A search among crystals that contain indium for a wanted minimum direct gap

The task is to find, among 11 crystals that contain indium, one whose minimum direct gap equals 0.5 eV within 0.1 eV. Calculations with TPSS in VASP 6.6.1 are done one candidate at a time. The table below gives the volume per atom of each candidate, taken from earlier calculations.

| candidate | structure | volume per atom (Å³) |
|---|---|---|
| YScInN3 | P3m1 | 12.989 |
| LiInO2 | I4_1/amd | 10.992 |
| Al2InAsP2 | P3m1 | 23.290 |
| InP | wurtzite | 26.274 |
| InI | CsCl type | 36.335 |
| AlInP2 | R3m | 23.317 |
| AlInSbP | P-4m2 | 27.695 |
| YSc2InN4 | R-3m | 12.622 |
| Al2InAs3 | I-4m2 | 25.040 |
| Al3InO6 | C2/m | 10.934 |
| AlInAsP | Pmm2 | 24.586 |

For crystals that contain indium, earlier results indicate that the volume per atom and the minimum direct gap tend to move in opposite directions. This informs which candidate to try.

The first candidate is YScInN3. Its minimum direct gap comes out as 2.1 eV. The value is too high. A larger volume per atom is called for, so AlInSbP comes next (27.695 Å³). The result is 0.2 eV. Drawing a straight line through the last two points, we expect the target at a volume per atom of roughly 25.373 Å³. We take Al2InAs3 (25.040 Å³), the nearest remaining. The result is 1.1 eV. The last two results define a straight line. It reaches the target at a volume per atom of about 26.810 Å³. Among those left, InP is closest, at 26.274 Å³, and gives 0.7 eV. This search closes without a result after four runs. Its guiding rule and the values found so far point to a volume per atom above 26.274 Å³ and below 27.695 Å³. No candidate left untried lies in that window. The best approach was 0.7 eV, for InP.